I wanted to find the thickness of a film with (111) faces at which Li2S (antifluorite) has an ionisation energy of 4.645 eV, give or take 0.005 eV, and used PBE in VASP to get there. My runs are limited to 6.6, 9.9, 13.2 and 16.5 Å, with nothing in between.

I started at 9.9 Å and got 4.692 eV.

This is above the target, but one run isn't enough to know where to go, so the second run was at 16.5 Å, giving 4.646 eV.

That is within the tolerance, so I stopped there.